Question: at what pressure does the band gap of CdS (zinc blende) reach 2.06 eV, within 0.01 eV? I answered this with G0W0@PBE calculations in VASP 6.6.1. All calculations use structures relaxed previously with PBEsol. There are no runs outside 0, 2, 4 and 8 GPa, so intermediate settings cannot be checked.

The initial calculation at 2 GPa gives 2.01 eV. Too low. With a single point the direction is unknown, so a second run at 0 GPa: 1.93 eV.

From a linear estimate the target lies at about 3.3 GPa, so next is 4 GPa, the closest available. It gives 2.08 eV. Between 2 GPa and 4 GPa there is no other available setting, and the target, 2.06 eV, lies between their results without either one being within the tolerance. 4 GPa comes closest with 2.08 eV. Interpolating linearly gives roughly 3.4 GPa for the target.